Among 15 films with (110) faces, a crystal is sought whose ionisation energy is 6.35 eV ± 0.10 eV. Candidates are calculated one by one with LDA in Quantum ESPRESSO.

For each candidate, the band gap is available from earlier calculations. The values are these:

```
candidate,crystal structure,film,band gap (eV)
TiO2(110),I4_1/amd,4.0 Å,1.86
MgV2O6(110),C2/m,9.6 Å,2.50
Mg3ZnS4(110),P4/mmm,12.7 Å,1.16
LiSi2N3(110),Cmc2_1,13.7 Å,3.63
B5P3N2(110),–,"8 Å, N at the surface",0.43
ZnTe(110),zinc blende,12.7 Å,1.69
RbKNa2H4(110),–,"10 Å, Rb at the surface",2.31
CaF2(110),fluorite,9.4 Å,5.85
MgO(110),–,"8 Å, Mg at the surface",2.86
HfO2(110),rutile,13.5 Å,3.62
KNaH2(110),–,"10 Å, K at the surface",2.53
Si4SO7(110),–,"12 Å, S at the surface",2.96
Sc3AlInN5(110),I4mm,4.4 Å,0.77
InP(110),zinc blende,6.2 Å,0.43
Pb2SeS(110),P4/mmm,6.0 Å,1.30
```

Among films with (110) faces, a larger band gap has in earlier results mostly gone with a higher ionisation energy. The choice of candidates follows this rule.

The first run, on Si4SO7(110), yields 7.23 eV.

Too high. Next: TiO2(110), with a smaller band gap (1.86 eV). Result: 6.30 eV.

This is the crystal sought. The search is complete after two runs.